The aim is to find, among 10 crystals that contain bromine, one with a maximum zone-centre phonon frequency without LO shift of 210.9 cm⁻¹ within 50.0 cm⁻¹. Candidates are calculated one by one using SevenNet-0+D3(BJ) in SevenNet 0.13.0. Each candidate's mean atomic mass has already been determined and is shown in the following table.

\begin{tabular}{lrr}
\hline
candidate & structure & mean atomic mass (u) \\
\hline
NbInP2Br2 & Pm & 71.6 \\
Ti2BrN2F & Pmm2 & 37.1 \\
Mg2Br3Cl & P2/m & 54.0 \\
Ti2BrN2Cl & Pmm2 & 39.9 \\
Sc2Br3F3 & R3 & 48.3 \\
Sc2Br3Cl3 & R3 & 54.5 \\
C5Br4 & P2\_1/c & 42.2 \\
Cs2Cu2Br3Cl3 & Cm & 73.9 \\
Sc2I3Br3 & R3 & 88.8 \\
Sc2H3Br3 & R32 & 41.6 \\
\hline
\end{tabular}

In earlier results for crystals that contain bromine, crystals whose mean atomic mass is higher mostly have a maximum zone-centre phonon frequency without LO shift that is lower. This trend steers the search.

First, NbInP2Br2 is calculated, giving 380.6 cm⁻¹. Too high. The next choice is Cs2Cu2Br3Cl3, whose mean atomic mass of 73.9 u is higher, and it yields 222.1 cm⁻¹. That matches the target within the tolerance, and the search stops.